**Finding a crystal with a given effective hole mass among crystals of space group I-4**

It was to be found which of 9 crystals of space group I-4 reaches an effective hole mass of 0.32 mₑ, within 0.04 mₑ. For this, the candidates were calculated one at a time with r2SCAN, using VASP. Earlier calculations have already provided the band gap of every candidate. These values are listed here:

\begin{tabular}{lr}
\hline
candidate & band gap (eV) \\
\hline
InCu2BSe4 & 1.0 \\
NaLaZrHfO6 & 4.4 \\
MgAg2SiTe4 & 1.3 \\
AlGaAg2Te4 & 1.1 \\
LiLaZrHfO6 & 4.3 \\
InB4Sb4P & 0.9 \\
Al2CuAuSe4 & 1.1 \\
KLaZrHfO6 & 4.4 \\
ZrGe5Pb4 & 0.4 \\
\hline
\end{tabular}

For crystals of space group I-4, a larger band gap has been found in earlier results to go mostly with a larger effective hole mass. The choice was guided by this.

1. The search was started with InB4Sb4P, which gave 0.22 mₑ.
2. Too low a result was obtained, and the next candidate, MgAg2SiTe4, was picked for its larger band gap of 1.3 eV. Its result is 0.35 mₑ.

With this value the target of 0.32 mₑ is reached within the tolerance, and this crystal was taken as the answer after two runs.